**Which of the films that contain germanium meets a set work function**

The target was a work function of 4.42 eV, within 0.02 eV, among 11 films that contain germanium. Calculations used PBE in GPAW 26.7.0, one candidate at a time.

The mean nearest-neighbour distance of each candidate was known from earlier calculations and is listed below.

| candidate | crystal structure | film | mean nearest-neighbour distance (Å) |
|---|---|---|---|
| Ti2W5Si5Ge3(100) | – | 8 Å, Ti at the surface | 2.60 |
| SrRh2Ge2(101) | I4/mmm | 3.9 Å | 2.56 |
| ZrTiSi2Ge2(110) | F222 | 6.6 Å | 2.53 |
| MoGe2(110) | I4/mmm | 4.7 Å | 2.62 |
| NiRuSiGe(100) | P2_1 | 9.4 Å | 2.41 |
| Zn3Ge(100) | I4/mmm | 4.0 Å | 2.77 |
| PtIrGe2(010) | Pmc2_1 | 6.3 Å | 2.44 |
| Ti4GaSi2Ge(010) | – | 10 Å, Ge at the surface | 2.53 |
| Fe2SiGe(001) | P2_1 | 4.6 Å | 2.35 |
| Mn3Cr2Al5Ge5(100) | – | 10 Å, Cr at the surface | 2.52 |
| Si2Ge2SnC(100) | Imm2 | 5.8 Å | 2.11 |

Earlier results for films that contain germanium showed that those with a larger mean nearest-neighbour distance mostly had a smaller work function. This trend guided the choice of candidates.

1. The search began with PtIrGe2(010), which gave 4.67 eV.
2. Too high. A larger mean nearest-neighbour distance was sought, and MoGe2(110), at 2.62 Å, gave 4.42 eV.

It matched 4.42 eV within the tolerance, which identified it as the crystal looked for. The search took two runs.